Target for Al2CoAg (P4/mmm): maximum zone-centre phonon frequency without LO shift of 342.4 cm⁻¹, tolerance 0.8 cm⁻¹. The setting varied is biaxial strain in the (001) plane. Calculations use PBEsol in VASP. We can compute at -3, -2, -1 and 0 %, and at no setting in between.

Starting at 0 %: 354.0 cm⁻¹. Too high on the first run, which already used an extreme setting. The search can only continue on the opposite side. -1 % gives 348.2 cm⁻¹. Straight-line estimate: -2.0 %. Next run at -2 %, the nearest available, returns 342.9 cm⁻¹. At -2 % the result, 342.9 cm⁻¹, meets the target of 342.4 cm⁻¹.